We search 11 niobium-doped crystals for a maximum gap near the Fermi level of 1.086 eV, within 0.100 eV. Each candidate needs its own calculation. These use r2SCAN+D3(BJ)-ATM in the unnamed plane-wave code.

Previous calculations provide the distance to the site's neighbours for all candidates. They are listed in the following table.

```
candidate,crystal structure,defect,mean distance to neighbours (Å)
InN,wurtzite,"Nb-doped, cell of 36 atoms",1.969
Hf3TiO8,P-43m,"Nb-doped, cell of 48 atoms",1.967
K3NaSe2O8,P-3m1,"Nb-doped, cell of 42 atoms",1.844
CaTa4O11,P6_322,"Nb-doped, cell of 32 atoms",1.990
Ba2ZrSnO6,Fm-3m,"Nb-doped, cell of 40 atoms",2.047
AlAs,zinc blende,"Nb-doped, cell of 54 atoms",2.543
GeO2,Pbcn,"Nb-doped, cell of 24 atoms",2.014
ZnS,P6_3mc,"Nb-doped, cell of 32 atoms",2.443
LaTaO4,Cmc2_1,"Nb-doped, cell of 24 atoms",1.989
SiN2,Pa-3,"Nb-doped, cell of 48 atoms",2.076
AlN,wurtzite,"Nb-doped, cell of 48 atoms",2.097
```

For niobium-doped crystals, earlier results link two properties. A larger distance to the site's neighbours mostly comes with a smaller maximum gap near the Fermi level. We pick candidates with this in mind.

The first calculation is for Nb-doped Ba2ZrSnO6. It gives 3.538 eV.

This is too high. So we pick a crystal with a larger distance to the site's neighbours: Nb-doped ZnS, with 2.443 Å. It gives 1.483 eV.

A straight line through the last two results puts the target at a distance to the site's neighbours of about 2.520 Å. Of the remaining candidates, Nb-doped AlAs comes nearest, with 2.543 Å. It gives 0.689 eV.

Look at the range of distance to the site's neighbours that the search points to. It runs from 2.443 Å to 2.543 Å. This range follows from the results so far and from the rule that guided the search. None of the remaining candidates lies in it. Of all crystals tried in the three runs, Nb-doped ZnS came nearest, at 1.483 eV. So the search ends without finding the wanted crystal.